# Si3Ge5 (Cm): finding the strain along [100] under uniaxial stress that gives a chosen volume per atom

For Si3Ge5 (Cm), the volume per atom depends on the strain along [100] under uniaxial stress. Runs with Tersoff in LAMMPS 22 Jul 2025 are used to find where it equals 21.81 Å³, within 0.03 Å³. Runs are possible at 0, +1.5, +3 and +4.5 % and at no other setting.

Starting at 0 %, we obtain 21.60 Å³. The current value is too low. Since stretching a crystal usually gives it more volume, the setting should move accordingly. The next run uses +1.5 %. Its value is 21.80 Å³. With this result the target is met within the tolerance. In total the search took two runs.